The task was to set the biaxial strain in the (001) plane so that LuMgIn3Tl3 (P-4m2) had a mean nearest-neighbour distance of 3.2428 Å, within 0.0020 Å. Calculations with PBEsol in VASP answered it. The available settings were -0.5, 0, +0.5 and +1 %. No others could be used.

The first run was at 0 %. It gave 3.2098 Å.
We had a value that was too low. The physics was clear: stretching a crystal usually moves its atoms apart. So +0.5 % came next. Its result was 3.2258 Å.
The linear estimate from the last two runs was about +1.03 %. The nearest setting we could use was +1 %. There the value was 3.2418 Å.
The result was close enough to the target of 3.2428 Å. The search ended after three runs.